Among 13 crystals that contain oxygen, which one has a minimum direct gap of 2.06 eV? The tolerance is 0.10 eV. Candidates are calculated one after another with HSE06@PBE in GPAW. All calculations start from structures that PBE+D3(BJ) had already relaxed. The table below lists the mean atomic mass of each candidate, which is already known.

| candidate | structure | mean atomic mass (u) |
|---|---|---|
| MgSn2O3 | P2_1/m | 52 |
| ZnI2O6 | P3 | 46 |
| AlGaO3 | R3m | 29 |
| AgPH2O2 | C2/m | 29 |
| Bi4BrCl3O4 | Amm2 | 91 |
| LaBiS2O | P4/nmm | 86 |
| CdSn5O6 | Cm | 67 |
| AlHO2 | Pmmn | 15 |
| NaBiO2 | P4mm | 66 |
| As5P3O12 | P1 | 33 |
| AgNO2 | Imm2 | 38 |
| GeO2 | I4/m | 35 |
| MgCdSnO3 | P4mm | 51 |

For crystals that contain oxygen, earlier results link the mean atomic mass and the minimum direct gap. Where the mean atomic mass is higher, the minimum direct gap is mostly smaller. This guides the selection. Candidate one is AlGaO3. Its calculated minimum direct gap is 3.64 eV. Too high, so we move to a higher mean atomic mass. The candidate is MgSn2O3, at 52 u. The calculation yields 1.99 eV. This is the crystal that was looked for. No further candidates need to be checked.